AlRu (CsCl type): finding the strain along [110] under uniaxial stress that gives the wanted volume per atom

This report tracks a search: we vary the strain along [110] under uniaxial stress for AlRu (CsCl type) until its volume per atom reaches 13.29 Å³ within 0.01 Å³, calculating with PBEsol in CP2K 2026.2. At present the workflow accepts just the settings -2.4, -1.2, 0, +1.2 and +2.4 %.

We start at +1.2 % and get 13.44 Å³. The last run leaves the value too high. It is known that stretching a crystal usually gives it more volume. Accordingly, the next run takes -1.2 %, giving 13.29 Å³. This lies within the tolerance, and the search closes after two runs.